## Adjusting the share of As replaced by Sb to set the volume per atom of AlAs (zinc blende)

The question here is which share of As replaced by Sb brings the volume per atom of AlAs (zinc blende) to 23.698 Å³ within 0.300 Å³, and we address it with LDA in CP2K. Only the settings 0, 25, 50, 75 and 100 % were available for the calculations, and any answer must be drawn from them.

A first calculation at 50 % gives 25.249 Å³. This is too high, and a single run does not show which way to go, so a second run is made at 75 %. It gives 26.784 Å³. From the last two runs, a linear estimate puts the target at roughly 25 %. At 25 %, the closest setting available, the result is 23.767 Å³. This meets the target of 23.698 Å³ within the tolerance, and the search stops.